### Finding the pressure at which MgGeAs2 (I-42d) reaches a target minimum optical phonon frequency

In this protocol the pressure is varied until the minimum optical phonon frequency of MgGeAs2 (I-42d), calculated with HSE06 in the unnamed plane-wave code, matches 64.4 cm⁻¹ within 0.6 cm⁻¹. Only the settings 0, 1.5, 3 and 4.5 GPa are admissible in the runs, which means that the search proceeds over these values alone.

The first run, at 0 GPa, gives 76.5 cm⁻¹. With the first run placed at the outermost setting and its result above the target, every remaining candidate lies on one side. The next step is 1.5 GPa, and it gives 72.8 cm⁻¹. From a straight line through the last two points, the target should lie at about 4.9 GPa. The closest setting that can be used is 4.5 GPa, which yields 64.6 cm⁻¹. With this value inside the tolerance, the search is complete after three runs.